Here the search is over 14 crystals of space group Fm-3m that contain oxygen for a lattice parameter a of 7.83 Å, allowing 0.02 Å. The calculations are done one at a time with LDA in VASP.

Each candidate's mean atomic mass is known beforehand and shown below.

```
candidate  mean atomic mass (u)
TaAlGe2O6                    45
ScTaGe2O6                    47
SrHf2PbO6                    75
TiSn2BiO6                    59
La2TiRuO6                    52
RbKW2O6                      59
BaSrHf2O6                    68
Sr2ZnMoO6                    43
Ba2TaAsO6                    63
Ba2ZrTiO6                    51
Sr2TiPbO6                    53
Ba2TaRuO6                    65
SrTi2PbO6                    49
Ba2TiSnO6                    54
```

For crystals of space group Fm-3m that contain oxygen, earlier results show that those with a higher mean atomic mass mostly have a larger lattice parameter a. That helps decide which candidate to try next. The first candidate is SrHf2PbO6, with a lattice parameter a of 8.14 Å. The value is above the target. A crystal with a lower mean atomic mass is needed, so I took RbKW2O6 (mean atomic mass of 59 u), and it gives 7.84 Å. So this is the one, and the search ends after two runs.